For Pt (fcc), the pressure is varied until the mean nearest-neighbour distance comes to 2.791 Å, within 0.002 Å. The calculations use r2SCAN in GPAW 26.7.0. Only the settings 0, 5, 10 and 15 GPa are available for runs.

Starting at 15 GPa gives 2.747 Å. Value too low. The correction follows from the fact that pressure usually brings the atoms closer together, so 5 GPa is run next and gives 2.776 Å. A straight line through the last two runs reaches the target at about -0.2 GPa. The nearest available setting is 0 GPa, which gives 2.792 Å. This is within the tolerance, and the search ends after three runs.